Setting the density of ZrHf3Nb2N6 (P3m1) by adjusting the biaxial strain in the (0001) plane

The aim is to find the biaxial strain in the (0001) plane at which the density of ZrHf3Nb2N6 (P3m1) equals 10.62 g/cm³ to within 0.02 g/cm³. I use PET-OMat-S calculations carried out with UPET. The settings available to me were -1.2, 0, +1.2 and +2.4 %, and I have no results in between.

At -1.2 %, the first calculation yields 10.87 g/cm³. At this point my result was too high. It is known that stretching a crystal usually lowers its density, so the next setting I chose was +1.2 %, and it yielded 10.63 g/cm³. This is close enough to 10.62 g/cm³ to meet the tolerance, and I stopped there.